So here's the problem: for Rb2MgZnF6 (P4/mmm), what biaxial strain in the (001) plane gives a volume per atom of 13.74 Å³, to within 0.02 Å³? We'll work it out with PBEsol calculations in Quantum ESPRESSO. Runs exist for -0.75, 0, +0.75 and +1.5 %. Those are the only settings we can pick from.

Starting at 0 %, the result is 13.61 Å³. The value so far is too low. We know that stretching a crystal usually gives it more volume, so the next setting should lie on the side that corrects this. That points to +1.5 %, which gives 13.86 Å³. A linear estimate from the last two points puts the target near +0.78 %. So we go to +0.75 %, the closest available setting, and get 13.73 Å³. At +0.75 %, with 13.73 Å³, we're within the tolerance, and we can stop after three runs.